The aim is to find the biaxial strain in the (001) plane that brings the density of NbGe2 (I4/mmm) to 8.290 g/cm³, within a tolerance of 0.020 g/cm³. The calculations are carried out with r2SCAN in the unnamed plane-wave code. Calculations could be carried out only at the following settings: -1.5, -0.75, 0, +0.75 and +1.5 %.

A first calculation was made at 0 %. It gave 8.106 g/cm³. It is known that stretching a crystal usually lowers its density. As the present value is too low, the search moved to -1.5 %, which gave 8.299 g/cm³. The target is thus met within the tolerance, and the search concludes. Interpolation between the runs places exactly 8.290 g/cm³ near -1.430 %.